Calculations with PET-OMat-S in UPET 0.3.1 are made, one candidate after another, to find which of 13 crystals that contain strontium reaches a maximum zone-centre phonon frequency without LO shift of 231 cm⁻¹ within 20 cm⁻¹.

The following table gives the mean atomic mass of every candidate, which is available beforehand:

| candidate | structure | mean atomic mass (u) |
|---|---|---|
| SrAuH3 | cubic perovskite | 57.52 |
| SrTiIn2O6 | R32 | 46.11 |
| Ba2SrSi6 | P-3m1 | 58.98 |
| Na3SrYSe4 | P-43m | 62.38 |
| SrLiP | P-62m | 41.84 |
| BaSrZr2Se6 | P-6m2 | 88.12 |
| Sr2SbCl | P3m1 | 83.11 |
| SrCaFePbO6 | F-43m | 48.67 |
| SrSnO3 | cubic perovskite | 50.87 |
| SrPt2BiP | I4mm | 143.55 |
| Sr2Al5Ga3 | P2 | 51.93 |
| SrZrAl2O6 | R32 | 32.88 |
| Sr2MnTeO6 | I4/m | 45.38 |

The choice follows a trend seen in earlier results for crystals that contain strontium, in which a higher mean atomic mass mostly goes with a lower maximum zone-centre phonon frequency without LO shift.

Starting with BaSrZr2Se6, one obtains a maximum zone-centre phonon frequency without LO shift of 283 cm⁻¹. A higher mean atomic mass is called for, as the last value was too high. For SrPt2BiP, with a mean atomic mass of 143.55 u, the calculation gives 224 cm⁻¹. The search thus ends with this crystal, whose value matches the target of 231 cm⁻¹ within the tolerance.